The task is to find, among 12 crystals of space group Cm that contain arsenic, one with a minimum direct gap of 1.02 eV, give or take 0.03 eV. Candidates are calculated one by one with HSE06@PBE in GPAW. Each structure had first been relaxed with PBE, a separate method from that used for the calculations themselves.

The candidates and their known values of mean atomic mass are these:

```
candidate	mean atomic mass (u)
Al3Ga2Sb3As2	74
Al2Ga2As3P	56
Ga7InAs3P5	61
In6AsP5	77
Al2SbAs2P	59
Ga3InAsP3	61
Al2Ga2InAs5	68
Al5GaAsP5	36
Ga6AsP5	54
Al6AsP5	33
Ga4As3P	67
Ca2Mg4Bi3As	88
```

The choice is guided by what earlier results show for crystals of space group Cm that contain arsenic: those with a higher mean atomic mass mostly have a smaller minimum direct gap.

We start with Al2Ga2InAs5, which gives 1.19 eV. To bring the value down, the next choice has a higher mean atomic mass: Al3Ga2Sb3As2, at 74 u, giving 1.01 eV. This crystal is the one the search set out to find.